**Looking through crystals that contain selenium for the right band gap**

The search ran over 15 crystals that contain selenium, looking for a band gap of 1.06 eV within 0.05 eV. Candidates were calculated one after another with PBE+D4 in CP2K 2026.2. The structures we used had already been relaxed with PBE, a different method from the one used here. The table below gave the mean atomic mass of each candidate, known before the search started.

```
candidate     structure  mean atomic mass (u)
LaSe          rock salt                   109
Zn2CdHgSe4         P3m1                    95
AlInHgSe2O2          C2                    76
Zn5Se3S2          I-4m2                    63
Ga2Se2S              P1                    66
Ga4SeS5              P1                    52
Zn2Hg2Te3Se          Pm                   124
Hg2SeS             P3m1                   128
ZnHgSe2          P6_3mc                   106
Zn3SeS2            C222                    57
Ga4Se3S3             P1                    61
HgCdSe2            P3m1                   118
In2Se3             Ia-3                    93
Ga2Se3               Cc                    75
AlInHgTe2Se2         C2                   108
```

Earlier work on crystals that contain selenium had shown that a higher mean atomic mass mostly meant a smaller band gap, so we chose accordingly. The first candidate was Hg2SeS, and its band gap came out as 0.00 eV. Since the result was below the target, we moved to a lower mean atomic mass and took AlInHgSe2O2 (76 u), which gave 0.83 eV. It was too low, so we went for a crystal with a lower mean atomic mass. That was Ga2Se2S, at 66 u, and it came out at 1.02 eV. This was the crystal we wanted, so we stopped there.